Target: minimum direct gap of 1.8 eV ± 0.2 eV among 11 crystals that contain beryllium. Candidates are calculated one by one with HSE06@PBE in GPAW. All geometries come from a prior relaxation with PBEsol.

Candidates with their known mean atomic mass:

```
candidate      structure  mean atomic mass (u)
Be3CdTe4           P-43m                    81
ZnBeSe2              R3m                    58
ZnBeCdSe3           P3m1                    71
Be3CdO4               Pm                    25
BeF2              rutile                    16
BeCd3O4            I-42m                    51
ZnBeCd4Te4Se2       P3m1                    99
MgBe2H6             C222                     5
BeCdTeSe            Pmm2                    82
Be4TeO7            F-43m                    23
MgBeSe2             P3m1                    48
```

Earlier results for crystals that contain beryllium show that those with a higher mean atomic mass mostly have a smaller minimum direct gap. This guides the choice of the next candidate.

The search starts at MgBe2H6, which gives a minimum direct gap of 6.6 eV. To bring the value down, ZnBeSe2 is chosen for its higher mean atomic mass (58 u). Result: 3.4 eV. A straight line through the last two results puts the target at a mean atomic mass of about 84 u. Nearest remaining: BeCdTeSe (82 u), which gives 1.8 eV. This crystal meets the target within the tolerance. The search stops here.